This brief looks for the pressure at which Ti (hcp) has a basal-plane Drude plasma energy of 4.02 eV, to within 0.02 eV. The calculations use PBEsol and are run with Quantum ESPRESSO. For reference, the available settings are 0, 4, 8, 12 and 16 GPa, and no others.

The search starts at 0 GPa, with a result of 3.92 eV. Since the first run already used the outermost setting and fell short, only one side of the range is left to try. With 4 GPa, the value comes out at 4.02 eV. This falls within the tolerance, so the search is complete.